The target is a maximum zone-centre phonon frequency without LO shift of 764 cm⁻¹, within 20 cm⁻¹, among 10 crystals of four elements. The maximum zone-centre phonon frequency without LO shift is obtained for one candidate at a time from r2SCAN calculations in the unnamed code. The table below gives, for each candidate, the volume per atom from earlier calculations.

<table>
<tr><th>candidate</th><th>structure</th><th>volume per atom (Å³)</th></tr>
<tr><td>MgZn3SeS3</td><td>R3m</td><td>21.10</td></tr>
<tr><td>YAl2GaN4</td><td>Pm</td><td>12.42</td></tr>
<tr><td>AlTlAsP</td><td>Pmm2</td><td>24.97</td></tr>
<tr><td>La2AsClF2</td><td>P4mm</td><td>20.38</td></tr>
<tr><td>Ba2H3Se6N</td><td>P-62m</td><td>24.66</td></tr>
<tr><td>YSc3GaN5</td><td>R3m</td><td>11.61</td></tr>
<tr><td>LiGaSiSe4</td><td>I-4</td><td>24.86</td></tr>
<tr><td>Ga2In2Bi3As</td><td>Pmm2</td><td>32.63</td></tr>
<tr><td>ScAlCu2O4</td><td>P-3m1</td><td>11.31</td></tr>
<tr><td>Al3GaIn2Sb6</td><td>P3m1</td><td>31.20</td></tr>
</table>

The choice is guided by earlier results for crystals of four elements, in which those with a larger volume per atom mostly have a lower maximum zone-centre phonon frequency without LO shift. For LiGaSiSe4, the first candidate, the calculated maximum zone-centre phonon frequency without LO shift is 428 cm⁻¹. As the value falls short of the target, the next candidate is chosen with a smaller volume per atom. This is La2AsClF2 (20.38 Å³), which yields 303 cm⁻¹. The result for La2AsClF2 moved away from the target, contrary to the rule of thumb, so the volume per atom is evidently not the only factor. The search continues. With the value too low, YAl2GaN4 is chosen next for its smaller volume per atom of 12.42 Å³. Its result is 754 cm⁻¹. Having reached the target after three runs, the search ends with this crystal.